The goal is to find, among 12 crystals that contain niobium, a crystal with a density of states near the Fermi level of 0.46 states/eV per atom. A deviation of 0.02 states/eV per atom is accepted. The density of states near the Fermi level of each candidate is computed separately with AM05 in VASP. The geometries used here come from an earlier relaxation with r2SCAN.

The table below lists the mean atomic mass of each candidate, which is already known.

| candidate | structure | mean atomic mass (u) |
|---|---|---|
| Nb4CN3 | Cmmm | 53.21 |
| Nb5CN4 | R-3m | 53.26 |
| Nb3Au2 | I4/mmm | 134.53 |
| ZrNbPb2O6 | P4/mmm | 69.45 |
| KSrNbPO6 | F-43m | 34.66 |
| BaNbAl2O6 | I-42m | 38.02 |
| TiNbN2 | I4_1/amd | 42.20 |
| NbNi3 | Pmmn | 67.25 |
| NbAlC | R3m | 43.97 |
| NaLaNb2O6 | P4/mmm | 44.37 |
| YNbCoAu | Amm2 | 109.43 |
| Nb3C2 | P6_3/mmc | 60.55 |

For crystals that contain niobium, earlier results link the mean atomic mass and the density of states near the Fermi level. Where the mean atomic mass is higher, the density of states near the Fermi level is mostly higher. This guides the selection.

First, KSrNbPO6 is calculated. The result is 0.39 states/eV per atom. Too low, so we move to a higher mean atomic mass. The candidate is NaLaNb2O6, at 44.37 u. The calculation yields 0.29 states/eV per atom. The result for NaLaNb2O6 runs against the rule. Clearly mean atomic mass is not the only factor. Since the value is below the target, we move to a higher mean atomic mass and take ZrNbPb2O6, whose mean atomic mass is 69.45 u. The result is 0.44 states/eV per atom. This is the crystal that was looked for. No further candidates need to be checked.